Calculations with PBEsol, run in VASP, are used here to find the pressure that brings the volume per atom of GeSe (rock salt) to 21.173 Å³ within 0.060 Å³. The calculations can only be run at a fixed set of settings: 0, 1, 2 and 4 GPa.

A first calculation is made at 0 GPa. It returns 21.500 Å³. It is well established that pressure lowers the volume per atom. Given that the current value is too high, 1 GPa is the natural next choice, and it yields 21.188 Å³. This lands close enough to the target of 21.173 Å³, and the search stops there.